## Finding the share of Zn replaced by Mg that gives Zn4SeS3 (Amm2) a chosen band gap

We want to find the share of Zn replaced by Mg at which Zn4SeS3 (Amm2) has a band gap of 3.58 eV, to within 0.03 eV. The calculations are done with mBJ in VASP. The crystal structures had been relaxed with PBE before these calculations. No settings other than 0, 25, 50 and 75 % can be used for a run.

At 0 %, the first calculation gives 3.14 eV. We started at the edge of the range of settings, and the value obtained there falls short of the target. This leaves only one side open. The second step therefore takes 25 %, and the calculation returns 3.27 eV. A straight line through the last two runs reaches the target at about 85 %. The nearest available setting is 75 %, which gives 3.74 eV. The last two runs, joined by a straight line, point to roughly 58 %. At 50 %, the nearest setting available, the result is 3.59 eV. That is close enough to the target, and no further run is needed.